For CdS (wurtzite), the pressure required to bring the lattice parameter a to 4.0607 Å, within 0.0060 Å, was established by a series of Stillinger-Weber calculations with LAMMPS. The available settings are restricted to 0, 1.5, 3, 4.5 and 6 GPa.

A value of 4.1260 Å resulted from the initial run at 0 GPa. The value obtained so far was too high. Since pressure usually shortens the lattice parameters, the search moved to 1.5 GPa, which gave 4.0934 Å. A linear estimate from the previous two runs suggests 3.0 GPa. Accordingly, 3 GPa was chosen as the nearest available setting, yielding 4.0631 Å. This is within the tolerance, and the search was therefore ended.